## Finding the pressure that gives SiO2 (P3_221) a wanted density

Using Vashishta in LAMMPS 22 Jul 2025, we calculate the density of SiO2 (P3_221) at several values of the pressure until it reaches 3.32 g/cm³, within 0.03 g/cm³. Here the available settings are 0, 4, 8 and 12 GPa, and results exist for no others.

The search opens with a run at 0 GPa, which gives 2.64 g/cm³. As the value we have is too low, we use the fact that pressure raises the density to decide where to go next. This points to 4 GPa, for which the calculation gives 2.89 g/cm³. Drawing a straight line through the last two results, we expect the target near 10.9 GPa. We therefore run at 12 GPa, the closest available setting, and obtain 3.32 g/cm³. This is within the tolerance, so the search ends here after three runs.